This entry follows a search through 8 crystals that contain gallium for an effective electron mass of 0.05 mₑ, within 0.01 mₑ. Each candidate is calculated in turn with r2SCAN, using VASP. The band gap of every candidate is already known from earlier calculations:

| candidate | structure | band gap (eV) |
|---|---|---|
| GaIn3N4 | Pm | 0.36 |
| AlGaInAs3 | Cc | 1.12 |
| GaInN2 | R3m | 0.52 |
| Al3GaIn2Sb2As4 | C2 | 0.72 |
| Al2Ga3InAs5P | Cm | 1.12 |
| Ga4Br7 | R-3m | 2.40 |
| GaIn4P5 | Imm2 | 1.15 |
| AlGa3Ag4S8 | C2 | 1.75 |

Earlier results for crystals that contain gallium show that those with a larger band gap mostly have a larger effective electron mass. This helps decide which candidate to try next.

The search begins with AlGaInAs3, at 0.07 mₑ.

Too high. We move to a smaller band gap and try GaInN2 (0.52 eV), which gives 0.07 mₑ.

The result is above the target, so the next candidate should have a smaller band gap. GaIn3N4, with 0.36 eV, comes out at 0.05 mₑ.

So this is the crystal we were looking for.